**Which of the crystals of space group P-62c reaches the wanted Young's modulus**

The goal is to find, among 9 crystals of space group P-62c, one with a Young's modulus of 79 GPa ± 10 GPa. Each candidate is calculated with PBEsol in the unnamed plane-wave code.

Previous calculations provide the formation energy of every candidate, as listed below.

| candidate | formation energy (eV/atom) |
|---|---|
| BaAlBO3F2 | −3.22 |
| Ca3Ag3AsP2 | −0.81 |
| Ta2NbN3 | −1.34 |
| Mo3AsP2 | −0.59 |
| Ta2NbP3 | −0.43 |
| BaGaBO3F2 | −2.85 |
| Mo3As2P | −0.43 |
| BaInBO3F2 | −2.71 |
| BaScBO3F2 | −3.34 |

Previous results for crystals of space group P-62c show formation energy and Young's modulus rising together in most cases, with a higher formation energy usually paired with a higher Young's modulus. This guides the selection. The search begins with BaGaBO3F2, whose Young's modulus is 102 GPa. Since the value is too high, we choose BaAlBO3F2, whose formation energy is lower at −3.22 eV/atom. The result is 103 GPa. For BaAlBO3F2, the result moved the wrong way. The formation energy is evidently not the only factor. Since the value is too high, we choose BaScBO3F2, whose formation energy is lower at −3.34 eV/atom. The result is 83 GPa. The search therefore ends here, with this crystal as the one sought.